Finding the pressure that gives BaSrHf2O6 (P4/mmm) the wanted band gap

The goal is a band gap of 3.78 eV for BaSrHf2O6 (P4/mmm), within 0.01 eV. We change the pressure and calculate the band gap with PBE, using Quantum ESPRESSO 7.5. You can run the calculation at 0, 2.5, 5, 7.5 and 10 GPa, but at no other setting.

We start at 0 GPa. The result is 3.75 eV. Our first run took an end setting. The value came out too low. So we can only move in one direction. We try 5 GPa and get 3.81 eV.

A straight line through the last two runs reaches the target at about 2.5 GPa. The nearest available setting is 2.5 GPa. It gives 3.78 eV. This lies within the tolerance. The search took three runs.